Picking a crystal by its mean nearest-neighbour distance: a look at crystals of four elements

Here the goal is a mean nearest-neighbour distance of 2.7601 Å, to within 0.0300 Å, and the candidates are 13 crystals of four elements. Using PBE in SIESTA, we calculate them one at a time.

The mean atomic mass of every candidate is already known:

```
candidate	structure	mean atomic mass (u)
ZrHf2SnO8	Immm	57.91
Ni2PtIrSi2	P3m1	93.48
TaMoSi2Ge2	Cm	79.72
Sr2ScBiO6	Imm2	52.52
Sr2NbInN4	C2/m	54.87
SrHfSb2Se2	P4mm	111.26
Al4Ga2SbAs5	P3m1	61.98
Hf4ZnAl6Ag	C2/m	87.43
Sc2Zn2P2C	P-6m2	42.09
Hf2NbGeO8	C2/m	54.21
CoNiPtSi6	Imm2	53.47
Y2Sc3InAs6	Cm	73.09
Ba2SrTi3O9	Cmmm	43.32
```

Among crystals of four elements, a higher mean atomic mass has mostly gone together with a larger mean nearest-neighbour distance in earlier results. That helps decide which candidate to try.

First up is CoNiPtSi6, and its mean nearest-neighbour distance is 2.3584 Å. That falls short of the target, which points to a higher mean atomic mass. The choice is Hf4ZnAl6Ag, with a mean atomic mass of 87.43 u, and it comes out at 2.7711 Å. This is the crystal we were looking for.